**A screen of crystals of space group P-1 for a given formation energy**

We look for a formation energy of -1.78 eV/atom, within 0.08 eV/atom, among 12 crystals of space group P-1. Each candidate is calculated separately. The method is PET-MAD-S 1.6, the program UPET.

For each candidate, earlier calculations provide the mean nearest-neighbour distance. The following table collects them.

```
candidate     mean nearest-neighbour distance (Å)
TiWMoSnS8                                   2.430
La3SiI5                                     3.030
AgGeF6                                      1.840
RbKAs2F12                                   1.886
AgSiF6                                      1.746
Ca4ZrHf3Te12                                2.933
AlAgPt2F12                                  1.891
TaNbMo2As4                                  2.547
AgSnF6                                      1.993
AgPbF6                                      2.069
TaNbW2Si8                                   2.626
ScInN2                                      2.259
```

Among crystals of space group P-1, a larger mean nearest-neighbour distance mostly goes with a higher formation energy. Earlier results show this. It guides our choice. We begin with AgSiF6 and obtain -2.57 eV/atom. The value is below the target. Next comes ScInN2, whose mean nearest-neighbour distance is larger at 2.259 Å. The result is -1.06 eV/atom. The straight line through the last two results reaches the target at a mean nearest-neighbour distance of about 2.014 Å, and AgSnF6 (1.993 Å) is closest among those left. It gives -2.14 eV/atom. A linear estimate through the two most recent results gives a mean nearest-neighbour distance of about 2.082 Å. Of the candidates still available, AgPbF6 lies nearest at 2.069 Å, and its result is -1.77 eV/atom. So this is the crystal we were looking for.